Among 11 crystals that contain carbon, one with a formation energy of -0.8889 eV/atom within 0.0600 eV/atom is sought. Candidates are calculated one after another using r2SCAN in the unnamed code. Values of mean nearest-neighbour distance for the candidates, obtained in earlier calculations, are collected in the table below.

| candidate | structure | mean nearest-neighbour distance (Å) |
|---|---|---|
| V3MoC2 | P-3m1 | 2.036 |
| Zr2NbCN2 | P3m1 | 2.255 |
| TiCdCo6C2 | P4/mmm | 2.020 |
| Ni2BC | Cc | 1.769 |
| Nb4C3N | Pm-3m | 2.232 |
| HfTa2C3 | P-3m1 | 2.249 |
| Si4Ge3Sn2Pb2C5 | Pm | 2.082 |
| ZrCoBC | P4/nmm | 1.841 |
| NbWSi2C4 | P3m1 | 1.938 |
| NbMo2CN2 | P3m1 | 2.178 |
| SnC | R3m | 2.184 |

Earlier results for crystals that contain carbon show that those with a larger mean nearest-neighbour distance mostly have a lower formation energy. This trend guides the choice of candidates.

The initial calculation, for Zr2NbCN2, yields -1.4853 eV/atom.

This is too low, so a crystal with a smaller mean nearest-neighbour distance is taken next: Si4Ge3Sn2Pb2C5, whose mean nearest-neighbour distance is 2.082 Å. It gives 0.5574 eV/atom.

By a linear estimate, the target corresponds to a mean nearest-neighbour distance of about 2.204 Å. SnC, whose mean nearest-neighbour distance of 2.184 Å is nearest among the remaining candidates, yields 0.6950 eV/atom.

The calculation for SnC contradicts the rule of thumb, moving the result away from the target. Other factors besides the mean nearest-neighbour distance play a role, and the search continues. As the result exceeds the target, the next candidate has a larger mean nearest-neighbour distance. This is HfTa2C3, at 2.249 Å, which gives -0.9058 eV/atom.

With its result inside the tolerance, this crystal is the one sought, and no further candidates are examined.